Tuning the lattice parameter a of La3Al2FeO9 (P4/mmm) by pressure

The aim is to find the pressure at which La3Al2FeO9 (P4/mmm) has a lattice parameter a of 3.7626 Å to within 0.0030 Å. Each run is a PBEsol calculation in GPAW 26.7.0. Runs are restricted to 0, 4, 8 and 12 GPa, with no intermediate settings possible.

Starting from 8 GPa gives 3.7416 Å.
Because pressure usually shortens the lattice parameters, a value that is too low points to 0 GPa as the next setting. That run gives 3.7854 Å.
The last two runs, joined by a straight line, point to about 4.2 GPa. At 4 GPa, the nearest setting available, the result is 3.7627 Å.
The value of 3.7627 Å at 4 GPa is within tolerance, so the search stops after three runs.